Ga2InAs3 (I-4m2): the biaxial strain in the (001) plane is sought at which the volume per atom equals 26.388 Å³ within 0.050 Å³. Runs use PBE in GPAW 26.7.0. Runs are available only at -1.2, 0, +1.2 and +2.4 %.

The first run, at 0 %, gives 25.734 Å³. The value is too low. Since stretching a crystal usually gives it more volume, the next setting is +1.2 %, which gives 26.049 Å³.

The last two runs, joined by a straight line, put the target near +2.5 %. The run at +2.4 %, the closest setting available, gives 26.358 Å³. This meets the target of 26.388 Å³ within tolerance, so no further runs are needed.